Using r2SCAN+D3(BJ) in VASP 6.6.1, I searched for the pressure that brings the lattice parameter a of WS2 (P6_3/mmc) to 3.17 Å, within 0.01 Å. The available settings are 0, 2, 4 and 6 GPa. No runs are possible between or beyond these values.

The first run, at 6 GPa, gave 3.13 Å. The current value is too low. Pressure usually shortens the lattice parameters, so I chose 4 GPa as the next setting. It gave 3.14 Å. The direction was right, but the step was too short, so the next run was at 2 GPa. It gave 3.15 Å. The last step went the right way but not far enough, so I went on to 0 GPa. It gave 3.17 Å. Since this lies within the tolerance, no further runs were needed. The search took four runs in total.